## Locating a target Fermi velocity for Cu2Pt (P-3m1) by scanning the biaxial strain in the (0001) plane

The target is a Fermi velocity of 7.674 ×10⁵ m/s (within 0.010 ×10⁵ m/s) for Cu2Pt (P-3m1). Calculations with revPBE in GPAW locate the required biaxial strain in the (0001) plane. The accessible settings are limited to 0, +0.5, +1 and +1.5 %.

We start at 0 % and obtain 7.926 ×10⁵ m/s. An initial calculation at the limit of the range gave a value above the target. Only settings in one direction are therefore left, and +0.5 % follows with 7.852 ×10⁵ m/s.

Next comes +1.5 %, the setting closest to the linear estimate of about +1.70 %. It gives 7.677 ×10⁵ m/s. Since this matches the target of 7.674 ×10⁵ m/s within the tolerance, no further runs are needed.